Which of 16 crystals of three elements had a longitudinal speed of sound of 4.915 km/s, within 0.100 km/s? The longitudinal speed of sound was calculated for one candidate at a time with SevenNet-l3i5 in SevenNet.

Previous calculations supplied the starting point, namely the mean nearest-neighbour distance of each candidate, listed here.

\begin{tabular}{lr}
\hline
candidate & mean nearest-neighbour distance (Å) \\
\hline
Ga5AsP4 (Imm2) & 2.388 \\
HfSiC2 (P3m1) & 1.986 \\
Mg4Ta2O9 (P321) & 1.946 \\
Pt4Si5Ge3 (P-43m) & 2.515 \\
HfMoN2 (C2/m) & 2.197 \\
In2AsP (Pm) & 2.610 \\
Ni3Pd3Sn2 (Pmm2) & 2.700 \\
SrLiAl (P6\_3/mmc) & 3.124 \\
Zn3Te2S (I-4m2) & 2.544 \\
KHgCl3 (cubic perovskite) & 2.892 \\
NbCuO3 (R-3c) & 1.987 \\
SrHfO3 (cubic perovskite) & 2.242 \\
Sc6In2O (Fm-3m) & 2.436 \\
PbSO4 (Pmn2\_1) & 1.660 \\
Ba5Se4O (I4/mmm) & 3.072 \\
CsRbBr2 (P4/mmm) & 3.702 \\
\hline
\end{tabular}

This rule held for crystals of three elements in earlier results: those with a larger mean nearest-neighbour distance mostly had a lower longitudinal speed of sound. It shaped the order of the search.

The calculation for In2AsP, the first candidate, gave 4.203 km/s. Since the value was below the target, Ga5AsP4 was tried next, with a smaller mean nearest-neighbour distance of 2.388 Å. The result was 5.291 km/s. A linear estimate from the last two results pointed to a mean nearest-neighbour distance of roughly 2.465 Å. The closest candidate left was Sc6In2O (2.436 Å), which gave 5.005 km/s. This was the crystal in question, since its value lay within the tolerance of the target.